Among 14 crystals that contain sodium, a crystal with an elastic constant C33 of 75 GPa, within 8 GPa, was sought by calculating the elastic constant C33 of one candidate after another with MACE-MPA-0 in MACE.

The candidates and their mean nearest-neighbour distance, as known from earlier calculations, are set out below.

| candidate | structure | mean nearest-neighbour distance (Å) |
|---|---|---|
| Na2CdSnO4 | P-6m2 | 2.1289 |
| NaAs | P4/mmm | 2.9982 |
| NaGaSi | P4/nmm | 2.7421 |
| Na4RhO4 | I4/m | 2.0965 |
| Na2Li2SO | R3m | 2.3172 |
| Na2ReMoO6 | R-3 | 2.0275 |
| NaLaSO | P4/nmm | 2.5584 |
| NaLaSn2O6 | P4/mmm | 2.1961 |
| Na2SO | P31m | 2.0495 |
| NaNb2BiO6 | P4mm | 2.1061 |
| Na4PtO4 | I4/m | 2.1167 |
| CsNaI2 | P-3m1 | 3.4921 |
| NaSb | P4/mmm | 3.2922 |
| NaMnP | P4/nmm | 2.5050 |

Earlier results for crystals that contain sodium show that those with a larger mean nearest-neighbour distance mostly have a lower elastic constant C33, and this trend guided the choice.

The initial candidate, NaMnP, has a calculated elastic constant C33 of 32 GPa. This is too low, so a crystal with a smaller mean nearest-neighbour distance is taken next: NaLaSn2O6, with a mean nearest-neighbour distance of 2.1961 Å. It gives 270 GPa. As the value is above the target, Na2Li2SO is chosen next for its larger mean nearest-neighbour distance of 2.3172 Å, and it gives 71 GPa. Its result meets the target of 75 GPa within the tolerance, which identifies it as the crystal sought.